The task: find the isotropic strain at which SnC (rock salt) has a shortest interatomic distance of 2.46 Å, give or take 0.01 Å. Each trial is a PBE calculation run in the unnamed code. Only the settings -1.46, 0, +0.55, +2.82 and +5.24 % are open to us, so we work with these.

As a starting point we take 0 %, which gives 2.40 Å. So far the result is too low. Here it helps that stretching the lattice lengthens the bonds. Following that, we move to +2.82 %, which gives 2.47 Å. We are within the tolerance now, and the search stops. To hit 2.46 Å exactly, interpolation between the runs suggests a setting of about +2.417 %.